This section describes a search over 13 single layers. The target is an electron affinity of 5.42 eV, with a tolerance of 0.09 eV, and each electron affinity is computed with PBE in GPAW, one candidate at a time. The table below gives the band gap for each candidate, taken from earlier calculations.

```
candidate,band gap (eV)
PbBi2Te4,1.003
InCuTe2,0.659
ZrTi3S8,0.256
AlB3N4,4.084
SiGeSn2S8,0.779
Bi2Se2S,0.907
ZrSn3Se8,0.256
CuAuCl2O4,0.882
Zr2Hf2Te3Se3S2,0.186
Mo3Te4Se2,1.196
Zr2TiSe2S4,0.427
V3ReS8,0.204
W3Te2Se4,1.377
```

In single layers, as earlier results show, the electron affinity mostly decreases as the band gap becomes larger. This served as our guide in the search.

Our first candidate, AlB3N4, gives an electron affinity of 1.50 eV. The result is below the target. We therefore pick PbBi2Te4, whose band gap is smaller at 1.003 eV, and obtain 4.44 eV. Since the value is too low, the next choice is V3ReS8, with a smaller band gap of 0.204 eV. Its result is 5.81 eV. A linear estimate from the last two results gives a band gap of about 0.431 eV. The closest remaining candidate is Zr2TiSe2S4, at 0.427 eV. It gives 5.41 eV. That is within tolerance: Zr2TiSe2S4 gives 5.41 eV, against a target of 5.42 eV.